The question is which of 8 crystals that contain selenium has a band gap within 0.040 eV of 1.016 eV. Calculations with WC in Elk 10.4.9 are made for one candidate after another. The geometries used here come from an earlier relaxation with PBEsol.

Each candidate's mean atomic mass is already available. The values are given below.

| candidate | structure | mean atomic mass (u) |
|---|---|---|
| HgPbSeS | Pmm2 | 129.71 |
| HgSe | zinc blende | 139.78 |
| Zn2TeSe | P-4m2 | 84.33 |
| ZnHgSeS | P3m1 | 94.25 |
| Hg4Se3S | Pm | 133.92 |
| MgZnSe2 | R3m | 61.91 |
| Sn2SeS | P3m1 | 87.11 |
| NaInSe2 | R-3m | 73.94 |

For crystals that contain selenium, earlier results link mean atomic mass and band gap. Those with a higher mean atomic mass mostly have a smaller band gap. This relation guides the choice.

Beginning with Hg4Se3S, the calculated band gap is 0.000 eV. A result that is too low calls for a lower mean atomic mass. The candidate Zn2TeSe has 84.33 u. It yields 0.870 eV. A straight line through the last two points indicates a mean atomic mass of about 76.01 u, and NaInSe2, whose mean atomic mass of 73.94 u is the nearest among the rest, returns 1.010 eV. The target was 1.016 eV, and this result lies within the tolerance. This crystal is therefore the one that was sought.